For W (bcc), we need the share of W replaced by In at which its lattice parameter a comes to 3.45 Å within 0.03 Å. We find it with PET-MAD-S 1.6 runs in UPET. Runs can only be done at 0, 25, 50, 75 and 100 %.

A first run at 25 % returns 3.23 Å. The value is below the target. With only one point, the direction is unclear, so we try 0 % and get 3.17 Å.

That step went the wrong way, so the next run is at 75 %, on the other side. It gives 3.46 Å. That is close enough to the target of 3.45 Å, and the search stops here. By interpolation, the setting for exactly 3.45 Å is about 72.8 %.